Using PBEsol in VASP, we search for the thickness of a film with (100) faces that gives WP2 (C2/m) a mean nearest-neighbour distance of 2.4029 Å, within 0.0010 Å. The choice is limited to 3.7, 7.4, 11.1 and 14.8 Å, because runs were possible only at these settings.

Starting at 14.8 Å gives a value of 2.3969 Å. With the first run at the limit of the range and its value too low, only the settings on the far side were left to try. 7.4 Å came next and gave 2.4127 Å.

Between 7.4 Å and 14.8 Å the result passes the target, and a run at 11.1 Å within this range gives 2.4023 Å. The difference from the target is within the tolerance, and the search was complete after three runs.